## The density of MgGeSn2O4 (Cm) as a function of pressure

For MgGeSn2O4 (Cm), we seek the pressure at which the density equals 5.559 g/cm³ within 0.010 g/cm³, using rev-vdW-DF2 calculations in VASP. For reference, the available settings are 0, 0.5, 1 and 2 GPa, and no others.

A first run is made at 0 GPa. The result is 5.415 g/cm³.

So far the result is too low, and pressure raises the density. The search therefore continues with 0.5 GPa, and the value becomes 5.489 g/cm³.

A straight line through the last two runs reaches the target at about 0.97 GPa. The nearest available setting is 1 GPa, which gives 5.557 g/cm³.

With this, the target of 5.559 g/cm³ is reached within the tolerance, and no further runs are needed.